Here we're looking for the pressure that gives Al6CuIr (P-6m2) a lattice parameter a of 4.2998 Å, within 0.0060 Å. The calculations are done with PBE in Quantum ESPRESSO. The runs are limited to 0, 2.5, 5 and 10 GPa, with nothing in between.

Starting at 10 GPa, we get 4.2354 Å.

We know that pressure usually shortens the lattice parameters. With the current value too low, the sensible next step is 2.5 GPa, and that gives 4.3101 Å.

With the target between the runs at 2.5 GPa and 10 GPa, 5 GPa is the natural next step. It gives 4.2820 Å.

At this point there's nothing left to try: 2.5 GPa and 5 GPa are neighbours, 4.2998 Å lies between their results, and both are outside the tolerance. The nearer one is 2.5 GPa, giving 4.3101 Å. A linear estimate places the target at about 3.4 GPa.